Target: density of LiRh2As (Heusler) equal to 9.49 g/cm³ (tolerance 0.03 g/cm³). Varied: pressure. Method: PET-OMat-S, UPET 0.3.1. The data set contains runs at 0, 3, 6 and 12 GPa and at no other settings.

At 0 GPa, the first calculation yields 9.16 g/cm³. 6 GPa is chosen next. The value so far is too low, and pressure raises the density. The run with 6 GPa gives 9.50 g/cm³. This value meets the target within the tolerance, and the search is finished after two runs. The interpolated setting for exactly 9.49 g/cm³ is about 5.82 GPa.